Runs with PET-OMat-S in UPET 0.3.1 are used to find the biaxial strain in the (001) plane at which GaAlN2 (P4/mmm) reaches a volume per atom of 8.988 Å³. A deviation of up to 0.020 Å³ is accepted. Calculations are available only at -2.4, -1.2, 0, +1.2 and +2.4 %.

A first calculation at 0 % yields 9.095 Å³.

A result that is too high calls for a change of setting. The change is chosen because stretching a crystal usually gives it more volume. -1.2 % is taken next. It yields 8.975 Å³.

The target of 8.988 Å³ is reached within the tolerance. The search ends after two runs.